Here the question is at what biaxial strain in its plane the ionisation energy of Sc2PICl2 (single layer) comes to 4.501 eV within 0.020 eV, and it is answered by PBEsol calculations run in GPAW. At -3, -1.5, 0, +1.5 and +3 %, and at no other setting, runs could be performed.

The search begins at 0 %, where the result is 4.686 eV. Because the value is too high and one point alone gives no direction, the next run is placed at −3 %. It yields 4.458 eV. Somewhere between −3 % and 0 % the target must be reached, and a run at −1.5 % gives 4.574 eV. Between the adjacent settings −3 % and −1.5 % the results enclose 4.501 eV without either lying within the tolerance. A linear estimate between them gives about −2.4 %. The closest of the computed results is 4.458 eV, obtained for −3 %.

In the table that follows, each run mentioned above appears in the order in which it was performed.

| strain (%) | ionisation energy (eV) |
|---|---|
| 0 | 4.686 |
| −3 | 4.458 |
| −1.5 | 4.574 |